Finding the biaxial strain in the (001) plane that gives NaZnF3 (Pnma) the band gap we want

The question was at which biaxial strain in the (001) plane the band gap of NaZnF3 (Pnma) reaches 4.592 eV, within 0.010 eV. I answered it with r2SCAN calculations in VASP. Keep in mind that the calculations can only be done at -3, -1.5, 0, +1.5 and +3 %.

At 0 %, the first result was 4.612 eV. Too high, but with only one run I couldn't tell which way to move. A second run at −1.5 % gave 4.657 eV.

The step moved away from the target, so the next run was at +3 %, on the other side, giving 4.510 eV. The results at 0 % and +3 % bracket the target, so +1.5 % came next. That gave 4.563 eV. Neither of the adjacent settings 0 % and +1.5 % gets within the tolerance, although 4.592 eV lies between what they give. The best of them is 0 %, with 4.612 eV. By linear interpolation the target would be reached at about +0.6 %, which is not one of the available settings.

I have put every run mentioned above into the table below, listed in the order they were carried out.

```
strain (%)  band gap (eV)
0                   4.612
−1.5                4.657
3                   4.510
1.5                 4.563
```